**Effect of biaxial strain in the (001) plane on the mean nearest-neighbour distance of CsCdCl3 (cubic perovskite)**

The target is a mean nearest-neighbour distance of 2.858 Å for CsCdCl3 (cubic perovskite), within 0.001 Å. To find the biaxial strain in the (001) plane that gives it, runs with r2SCAN in GPAW 26.7.0 were made. Calculations can only be run at 0, +1.5, +3 and +4.5 %.

A first run at 0 % results in 2.843 Å. It is known that stretching a crystal usually moves its atoms apart. As the current value is too low, the next setting is +1.5 %, and it gives 2.850 Å. The last two runs, joined by a straight line, point to about +3.2 %. Taking the nearest setting, +3 %, gives 2.859 Å. The target of 2.858 Å is met within the tolerance, and no further runs are needed.